Which biaxial strain in the (0001) plane brings WMoSe2S2 (P-6m2) to the wanted effective hole mass?

The task is to find the biaxial strain in the (0001) plane that brings the effective hole mass of WMoSe2S2 (P-6m2) to 0.748 mₑ, within 0.005 mₑ. Calculations with LDA in PySCF 2.15.1 answer it. These calculations start from structures that we relax beforehand with PBE+D3(BJ). We restrict the search to -0.75, 0, +0.75 and +1.5 %, since the setup allows runs at these settings only.

At 0 %, the first calculation yields 0.706 mₑ. This is too low, and one run does not show which way to go, so we make a second run at +0.75 %. It gives 0.672 mₑ. By a linear estimate, the target lies at about -0.93 %. The run at -0.75 %, the nearest available setting, gives 0.746 mₑ. This falls within the tolerance, which completes the search in three runs.